Which of these 12 crystals of three elements reaches a maximum zone-centre phonon frequency without LO shift of 660 cm⁻¹, within 20 cm⁻¹? Candidates are calculated singly with PET-MAD-S 1.6 in UPET 0.3.1.

From earlier calculations, the candidates have the following values of volume per atom.

```
candidate,structure,volume per atom (Å³)
ZrMo2N3,P6_3/mmc,10.608
Zr2Ta3C5,I4/mmm,11.872
Ru3Mo3P2,Pm,14.258
InAg2Sn,Cmmm,20.944
BaCdF4,P4/mmm,16.142
HfMo5N6,P-6m2,10.237
LaZnHg2,Heusler,23.472
NaAlSi,P4/nmm,20.608
CdAg2Au,P-3m1,18.152
InCu4Ge,P-6m2,14.065
OsBiP,Pmn2_1,19.326
Mg10TlCd,C2,22.411
```

Earlier results for crystals of three elements show that a larger volume per atom mostly goes with a lower maximum zone-centre phonon frequency without LO shift. This guides the choice.

Candidate 1 is Zr2Ta3C5, which gives 618 cm⁻¹.

Too low, so the next pick has a smaller volume per atom: ZrMo2N3, 10.608 Å³, giving 639 cm⁻¹.

To bring the value up, we choose a smaller volume per atom. HfMo5N6 has 10.237 Å³ and gives 654 cm⁻¹.

This is the crystal sought, found after three runs.